Calculations with PBE in CP2K 2026.2 are used to find the biaxial strain in the (0001) plane at which YB2 (P6/mmm) has a density of 4.96 g/cm³, to within 0.02 g/cm³. Calculations are available for -2, -1, 0, +1 and +2 % only.

At 0 %, the first run yields 5.04 g/cm³.

So far the value is too high. +2 % is tried next, since stretching a crystal usually lowers its density. It gives 4.89 g/cm³.

The target is estimated at about +1.1 % by a straight line through the last two points. A run at +1 %, the nearest available setting, gives 4.97 g/cm³.

The target of 4.96 g/cm³ is met within the tolerance, and the search is stopped.